Using MACE-MPA-0 in MACE, I searched for the biaxial strain in the (001) plane at which NbMo (Cmmm) has a volume per atom of 16.628 Å³, within 0.020 Å³. My runs can be set up at -3, -2, -1 and 0 % and nowhere else.

A first calculation at −2 % gives 16.466 Å³. So far the value is too low. Since stretching a crystal usually gives it more volume, I moved to 0 %, which gives 16.785 Å³. A straight line through the last two runs reaches the target at about −1.0 %. The nearest setting available is −1 %, which gives 16.625 Å³. This is within the tolerance, so I ended the search here.